Problem: find a crystal among 8 crystals that contain magnesium with a Debye temperature of 193 K, within 20 K. Method: calculate the Debye temperature with PBE+D3(BJ) in CP2K 2026.2, candidate by candidate.

We begin from earlier calculations, which give the following volume per atom for the candidates.

```
candidate     structure  volume per atom (Å³)
MgAlSe2I           P2/m                 27.21
LiMgSn     half-Heusler                 21.59
MgCuSn     half-Heusler                 19.91
MgGeO3              R-3                 10.09
Mg4ZnO5            I4/m                  9.70
Mg4ZnSe5           I4/m                 20.21
MgSnO3              R-3                 11.74
MgAuSn     half-Heusler                 22.47
```

For crystals that contain magnesium, earlier results show that volume per atom and Debye temperature mostly move in opposite directions: a larger volume per atom usually means a lower Debye temperature. The choice follows from this.

Our first choice is MgCuSn, and its Debye temperature is 332 K. This is too high, so the next candidate should have a larger volume per atom: MgAuSn, with 22.47 Å³. It gives 197 K. No further crystals need to be checked, since this one is within the tolerance of the target.